This section searches 15 crystals of two elements for a mean nearest-neighbour distance of 1.77 Å, with a tolerance of 0.04 Å. The calculations use r2SCAN in VASP 6.6.1 and proceed candidate by candidate.

The following table gives the known mean atomic mass of each candidate.

```
candidate           mean atomic mass (u)
HfSi2 (P6/mmm)                      78.2
PdF3 (R-3c)                         40.9
ZrSe2 (I4_1/amd)                    83.1
Si5Ge7 (P3m1)                       54.1
Sn2O (CdI2 type)                    84.5
GeO2 (P3_221)                       34.9
VB2 (P6/mmm)                        24.2
BeS (NiAs type)                     20.5
FeSi2 (P4/mmm)                      37.3
SiC (P-6m2)                         20.0
SbF3 (Fm-3m)                        44.7
GeO2 (P4_2/mnm)                     34.9
RhW (Pmma)                         143.4
Mn3Sn (Cu3Au type)                  70.9
TaAl (WC type)                     104.0
```

For crystals of two elements, previous results link the two properties. A higher mean atomic mass usually comes with a larger mean nearest-neighbour distance. This guides the choice.

The search starts with RhW. The result is 2.71 Å. The result exceeds the target. We therefore turn to Si5Ge7, whose mean atomic mass of 54.1 u is lower. Its value is 2.40 Å. Too high a result points to a crystal with a lower mean atomic mass. The choice is SiC, with 20.0 u. It yields 1.77 Å. The tolerance is satisfied. The search ends with this crystal.